## Finding the share of In replaced by Al that gives GaIn3P4 (P-43m) a chosen band gap

For GaIn3P4 (P-43m), the task is to locate the share of In replaced by Al that gives a band gap of 1.94 eV, with a tolerance of 0.01 eV. The runs are done with rSCAN in GPAW. Before these calculations, the structures were relaxed with a different method, PBEsol. Runs exist for 0, 33.3, 66.7 and 100 % and for no other settings, so the question has to be answered on this grid.

The search begins at 33.3 %, where the value is 1.61 eV.

That is too low, and a single run does not show which way to move, so a second run follows at 100 %. It gives 1.94 eV.

Since this lies within the tolerance, no further runs are needed. In total the search took two runs.